**A crystal with a chosen band gap, picked from sheets that contain zirconium**

Question: which of 9 sheets that contain zirconium has a band gap of 1.61 eV, within 0.05 eV? The band gap is calculated with r2SCAN+D3(BJ)-ATM in the unnamed plane-wave code, one candidate at a time. The table below gives the mean nearest-neighbour distance of every candidate. These values come from earlier calculations.

```json
[
  {"candidate": "ZrTiS6", "form": "single layer", "mean nearest-neighbour distance (Å)": 2.2909},
  {"candidate": "ZrHfS4", "form": "2 layers", "mean nearest-neighbour distance (Å)": 2.5460},
  {"candidate": "Zr8IBrN8Cl6", "form": "single layer", "mean nearest-neighbour distance (Å)": 2.3188},
  {"candidate": "Zr4IN4Cl3", "form": "single layer", "mean nearest-neighbour distance (Å)": 2.3283},
  {"candidate": "ZrS3", "form": "2 layers", "mean nearest-neighbour distance (Å)": 2.3366},
  {"candidate": "ZrHfSn2S8", "form": "2 layers", "mean nearest-neighbour distance (Å)": 2.5408},
  {"candidate": "ZrTiTe4", "form": "single layer", "mean nearest-neighbour distance (Å)": 2.8101},
  {"candidate": "ZrHf2Se6", "form": "single layer", "mean nearest-neighbour distance (Å)": 2.6733},
  {"candidate": "Zr4BrN4Cl3", "form": "single layer", "mean nearest-neighbour distance (Å)": 2.3105}
]
```

For sheets that contain zirconium, earlier results indicate that the band gap is mostly smaller where the mean nearest-neighbour distance is larger. The search uses this to decide which candidate to try.

ZrHfS4 is calculated first. It gives 1.48 eV.

The result is below the target. ZrHfSn2S8 has a smaller mean nearest-neighbour distance (2.5408 Å) and is tried next. It gives 1.61 eV.

This is the one that was looked for, with the target of 1.61 eV met.